### The strain along [100] under uniaxial stress at which Re3B (Cmcm) reaches a target volume per atom

For Re3B (Cmcm), the strain along [100] under uniaxial stress is to be found at which the volume per atom comes to 12.619 Å³ ± 0.007 Å³. Each setting is calculated with PBE in the unnamed code. The possible settings for a run are limited to -1, 0, +1 and +2 %, so the answer has to be found among these values.

Starting at 0 %, the result is 12.521 Å³. The present result is too low, and stretching a crystal usually gives it more volume. This points to +1 % as the next setting. There the value comes out at 12.570 Å³. A linear estimate from the last two points puts the target near +2.0 %, so the run is made at +2 %, the closest setting available, and gives 12.616 Å³. With this the target of 12.619 Å³ is met within the tolerance, and the search is complete.